### Selection of films that contain cadmium with a given ionisation energy

We search 13 films that contain cadmium for an ionisation energy of 4.117 eV, within 0.100 eV, calculating one candidate at a time with PBEsol in VASP. For each candidate, the band gap from earlier calculations is given in the table.

| candidate | crystal structure | film | band gap (eV) |
|---|---|---|---|
| BeCd4Te3Se2(010) | Cm | 6.5 Å | 1.65 |
| Cs2MgCdBr6(10-10) | P-3m1 | 6.6 Å | 3.52 |
| Cd2BiAs(010) | – | 8 Å, Bi at the surface | 0.27 |
| MgCd2S3(010) | Imm2 | 18.4 Å | 1.88 |
| CdBiBrO2(010) | P2_1/m | 8.4 Å | 2.82 |
| Zn2CdSeS2(100) | Imm2 | 7.9 Å | 1.87 |
| CdSe(10-10) | – | 15 Å, Se at the surface | 1.00 |
| SrCd2SbAs(11-20) | – | 9 Å, As at the surface | 0.45 |
| ZnCdHgTe3(010) | Imm2 | 6.7 Å | 1.19 |
| CdS(10-10) | wurtzite | 10.7 Å | 1.45 |
| BaCdSbF(100) | P4/nmm | 6.8 Å | 0.38 |
| MgCdTeS(11-20) | R3m | 8.6 Å | 1.82 |
| ZnCd2HgO4(11-20) | P3m1 | 5.2 Å | 1.00 |

Since earlier results for films that contain cadmium mostly pair a larger band gap with a higher ionisation energy, the candidates are chosen accordingly.

The first candidate is ZnCdHgTe3(010), with an ionisation energy of 5.049 eV. The value is too high, so we turn to Cd2BiAs(010), whose band gap is smaller at 0.27 eV. Its result is 4.112 eV. This crystal meets the target of 4.117 eV within the tolerance, and the search stops.